**A crystal with a set formation energy, sought among crystals that contain germanium**

The 9 candidates are crystals that contain germanium, and the aim is a formation energy of −1.18 eV/atom within 0.03 eV/atom. Calculations use PBEsol in CP2K, one candidate per run. The candidates and their volume per atom, taken from earlier calculations:

| candidate | volume per atom (Å³) |
|---|---|
| GeTe (zinc blende) | 37.855 |
| Ge4TeSe3 (R3m) | 23.965 |
| PtGe2 (Pnnm) | 17.978 |
| Ge3Sn (P3m1) | 26.755 |
| SiGe3 (Cm) | 22.800 |
| Si5Ge3Sn2 (Cm) | 23.969 |
| Si4Ge2Sn3C5 (Cm) | 15.687 |
| TiGeN2O (Cc) | 15.669 |
| LaNi2Ge2 (I4/mmm) | 17.358 |

Earlier results for crystals that contain germanium show that those with a larger volume per atom mostly have a higher formation energy. This was used to guide the choice. For LaNi2Ge2, taken first, the formation energy is −0.67 eV/atom. Since the last value exceeds the target, a candidate with a smaller volume per atom is chosen. TiGeN2O (15.669 Å³) gives −1.20 eV/atom. With this, a crystal matching the target of −1.18 eV/atom is identified. The search ends here.